Which of the 12 crystals of space group R3m that contain oxygen has a volume per atom of 14.22 Å³, give or take 0.10 Å³? I checked one candidate at a time with PBEsol calculations in the unnamed plane-wave code. The mean atomic mass was already known for every candidate, as listed below.

| candidate | mean atomic mass (u) |
|---|---|
| MgZn4O5 | 36.6 |
| Mg2Zn3O5 | 32.5 |
| BaTiO3 | 46.6 |
| ZrTiSnPbO6 | 56.1 |
| BaNb3O6 | 51.2 |
| BaSn3O6 | 58.9 |
| BaMgTi2O6 | 35.3 |
| NaTiO2 | 25.7 |
| CdO | 64.2 |
| Mg5Zn3O8 | 27.9 |
| SrTiO3 | 36.7 |
| CaTiO3 | 27.2 |

To choose, I relied on what earlier results show for crystals of space group R3m that contain oxygen: where the mean atomic mass is higher, the volume per atom is mostly larger too.

1. I started with Mg5Zn3O8, which gave 9.49 Å³.
2. Since the result was too low, I moved to a crystal with a higher mean atomic mass, CdO (64.2 u), and got 16.11 Å³.
3. Drawing a straight line through the last two points suggests a mean atomic mass of roughly 53.8 u. The closest remaining candidate is ZrTiSnPbO6, at 56.1 u, which gave 13.32 Å³.
4. The last two results, joined by a straight line, point to a mean atomic mass of about 58.7 u. Among those left, BaSn3O6 is closest with 58.9 u. Its result was 14.19 Å³.

That puts it within the tolerance, so I stopped the search with this crystal.